This search goes through 13 crystals that contain bromine to find an elastic constant C33 of 47.17 GPa, within 2.00 GPa. One candidate is calculated at a time, using PET-MAD-S 1.6+D3(BJ) in UPET.

Previous calculations provide the formation energy for all candidates:

| candidate | structure | formation energy (eV/atom) |
|---|---|---|
| LiBiBr4 | R-3m | -0.9804 |
| MoPBr | P6_3mc | -0.3641 |
| MgPb2Br6 | P-31m | -1.4019 |
| LiLaBr4 | R-3m | -1.9146 |
| LiSbBr4 | R-3m | -0.8741 |
| Rb4TiPtBr12 | P-3m1 | -1.6170 |
| ZnGeBr6 | R3 | -0.9053 |
| LiAsBr4 | R-3m | -0.7423 |
| MoAsBr | R3m | -0.3602 |
| Zn2PBr | R3m | -0.5507 |
| CdPtBr6 | R-3m | -0.7610 |
| Ca4CBr4 | I4/mmm | -1.6425 |
| Ca2BrCl3 | P3m1 | -2.7176 |

In crystals that contain bromine, as earlier results show, the elastic constant C33 mostly rises with the formation energy: a higher formation energy goes with a higher elastic constant C33. This guides the search.

First comes LiLaBr4, with an elastic constant C33 of 14.55 GPa. Since the value is too low, CdPtBr6 is chosen next for its higher formation energy, -0.7610 eV/atom. It gives 47.77 GPa. This crystal is the one that was looked for, and the search ends after two runs.